**In-plane stress of KNaCo4Se4 (C2/m) as a function of biaxial strain in the (001) plane**

To locate the biaxial strain in the (001) plane that brings the in-plane stress of KNaCo4Se4 (C2/m) to -1.1 GPa (tolerance 0.1 GPa), we carried out a series of SevenNet-l3i5 calculations with SevenNet. Calculations are available only at the following settings: -1.5, -0.75, +0.75 and +1.5 %.

We began at +1.5 %, which yields 1.0 GPa. It is known that more stretching needs more tensile stress. As the value so far was too high, the search moved to -0.75 %, where the result was -0.5 GPa. The straight line through the last two points meets the target at roughly -1.65 %. We therefore ran -1.5 %, the nearest available setting, and obtained -1.1 GPa. The target is thus met at -1.5 %, where the calculation gives -1.1 GPa.